To determine the strain along [11-20] under uniaxial stress at which Si5Sn7 (P3m1) attains a volume per atom of 28.701 Å³, within 0.020 Å³, a series of SevenNet-l3i5 calculations was carried out in SevenNet. Calculations are available only at -2.4, -1.2, 0, +1.2 and +2.4 %, so the search is confined to these settings.

The first calculation, at 0 %, gives 28.931 Å³. It is known that stretching a crystal usually gives it more volume. As the result so far was too high, the search continued with −1.2 %, yielding 28.817 Å³. A linear estimate based on the two most recent runs places the target near −2.4 %, so the next calculation is made at −2.4 %, the closest available setting. It yields 28.700 Å³. This is close enough to the target of 28.701 Å³, and the search ended after three runs.